The strain along [0001] under uniaxial stress at which Zr2HfNb2N5 (R3m) reaches a chosen transverse strain

We look for the strain along [0001] under uniaxial stress that brings the transverse strain of Zr2HfNb2N5 (R3m) to 0.266 %, allowing a deviation of 0.030 %. Each run uses PBE in the unnamed plane-wave code. Calculations can only be carried out at the following settings: -1, -0.5, +0.5 and +1 %.

The first run, at -0.5 %, gives 0.168 %. It is known that a crystal that is stretched in one direction usually shrinks across it. Since the value so far is too low, this points the search toward -1 %, and that setting gives 0.342 %. The search ends without a match. The results for -1 % and -0.5 %, which sit next to each other among the available settings, lie on either side of 0.266 %, and neither is within the tolerance. The best of them is -1 % with 0.342 %. A straight line between them meets the target near -0.78 %.